Which of 10 crystals of space group Pm-3m has a transverse speed of sound of 4.271 km/s, within 0.060 km/s? The transverse speed of sound is calculated with PBEsol in Quantum ESPRESSO 7.5, one candidate at a time.

The candidates and their known mean atomic masses:

| candidate | mean atomic mass (u) |
|---|---|
| Ca4TeS3 | 48.01 |
| Na8Se3S | 37.74 |
| CaMg3S4 | 30.15 |
| CdPb3F8 | 73.83 |
| Ba4TeS3 | 96.64 |
| NaLi3Br4 | 45.43 |
| SrCa3Se4 | 65.47 |
| Rb4Br3F | 75.07 |
| Sr4TeS3 | 71.78 |
| Ca4Se3O | 51.65 |

Among crystals of space group Pm-3m, earlier results link a higher mean atomic mass to a lower transverse speed of sound in most cases. The search uses this.

For Sr4TeS3, the first candidate, the transverse speed of sound comes out as 2.713 km/s. This is too low, so the next candidate has a lower mean atomic mass: CaMg3S4, at 30.15 u. It gives 4.303 km/s. This is the crystal the search was looking for.